### Search over pressure for a given electronic permittivity in KBr (CsCl type)

The aim is to find the pressure at which the electronic permittivity of KBr (CsCl type) comes to 3.11, within 0.02, using PBEsol calculations in VASP. The accessible settings are limited to 0, 2, 4 and 8 GPa, and no intermediate values can be run.

The first run, at 4 GPa, gives 3.21. The result lies above the target, but one run cannot tell which way to move. At 2 GPa, the second run gives 3.10. That result lies within the tolerance, so the search stops here after two runs.